Target: a band gap of 9.12 eV, within 0.20 eV. The candidates are 17 crystals of three elements. We run G0W0@PBEsol calculations in VASP 6.6.1, one crystal after another. We did not relax the structures again here. They had already been relaxed with PBEsol.

Known values of mean atomic mass for the candidates:

```
candidate                  mean atomic mass (u)
GaInN2 (R3m)                                 53
GaInN2 (P3m1)                                53
Zn3CdF8 (C2/m)                               38
ZnCdSe2 (P-4m2)                              84
ScTaO4 (Pc)                                  48
Mg2ZnO3 (P-3m1)                              27
HfTi3O8 (I-42m)                              38
NaBH4 (F-43m)                                 6
ScAlN2 (Pmn2_1)                              25
BaTiO3 (cubic perovskite)                    47
KNbS2 (P6_3/mmc)                             49
LaOF (R-3m)                                  58
CaY2Te4 (P2/m)                              104
LaYO3 (P3m1)                                 55
ScPtSb (half-Heusler)                       121
VFeSb (half-Heusler)                         76
ZnSiN2 (R-3m)                                30
```

The choice is guided by earlier results for crystals of three elements. They show that a higher mean atomic mass mostly comes with a smaller band gap.

Candidate 1 is GaInN2 (R3m). It gives 0.87 eV.

Too low. We move to a lower mean atomic mass and try NaBH4 (6 u). The result is 9.15 eV.

This crystal meets the target of 9.12 eV within the tolerance. We stop here, after two runs.